Search for the shear strain between [11-20] and [1-100] that brings the mean nearest-neighbour distance of GaAs (wurtzite) to 2.4399 Å, within 0.0010 Å, using bond-order calculations in LAMMPS. We are restricted to 0, +2.25, +4.5 and +6.75 %. Any other setting cannot be run.

Run 1, at +6.75 %, gives 2.4295 Å.

A value below the target at the end of the range leaves only one direction open. The run with +2.25 % comes next and gives 2.4444 Å.

Drawing a straight line through the last two points puts the target near +3.6 %. The closest setting on offer is +4.5 %. Result: 2.4370 Å.

Between +2.25 % and +4.5 % there is no further setting, and the target of 2.4399 Å sits between them. Neither result is within tolerance. Nearest: +4.5 %, giving 2.4370 Å. Interpolating linearly gives about +3.6 %.

The runs, tabulated in the order they were performed:

```
strain (%)	mean nearest-neighbour distance (Å)
6.75	2.4295
2.25	2.4444
4.5	2.4370
```